For Zr4Co7Ge6 (Im-3m), the volume per atom depends on biaxial strain in the (001) plane. Which value gives 14.174 Å³, within 0.030 Å³? PET-OMat-S calculations in UPET 0.3.1 decide. For this search, the available settings are -1.6, -0.8, 0, +0.8 and +1.6 %. Values in between cannot be calculated.

We start at 0 %. The result is 14.430 Å³. We know that stretching a crystal usually gives it more volume. The current value is too high. This points to −0.8 % as the next setting. The result is 14.289 Å³.

Next comes a linear estimate. The last two runs point to about −1.45 %. At −1.6 %, the closest setting, the result is 14.154 Å³. The result matches 14.174 Å³ within the tolerance. We stop here.